Finding the biaxial strain in the (111) plane that gives AlN (rock salt) a target minimum direct gap

At which biaxial strain in the (111) plane does the minimum direct gap of AlN (rock salt) reach 6.05 eV, within 0.06 eV? We answer this with PBE calculations in FLEUR MaX-R8.1. Before these calculations, all structures had been relaxed with PBEsol. The available settings are -2, -1, 0, +1 and +2 %. No other settings can be run.

At 0 %, the first run gives 5.67 eV. The value is too low, and the direction is not yet known. A run at +1 % gives 5.30 eV.

Drawing a straight line through the last two results gives about −1.0 %. At −1 %, the nearest setting, the result is 5.87 eV. A straight line through the last two runs reaches the target at about −1.6 %. The nearest available setting is −2 %. It gives 6.06 eV. This value is within the tolerance of the target. The search took four runs in total.